For LaCuNCl (R3m), I searched for the pressure that sets its density to 4.43 g/cm³, within 0.02 g/cm³, using PBE in GPAW 26.7.0. The settings available to me were limited to 0, 1.5, 3 and 6 GPa.

The first calculation, at 6 GPa, comes out at 4.83 g/cm³. So far the value was too high. It is well established that pressure raises the density, so the next setting to try was 1.5 GPa, and it gave 4.55 g/cm³. Fitting a straight line to the last two runs points to about -0.4 GPa. The nearest setting, 0 GPa, gives 4.44 g/cm³. This falls within the tolerance, and I stopped there.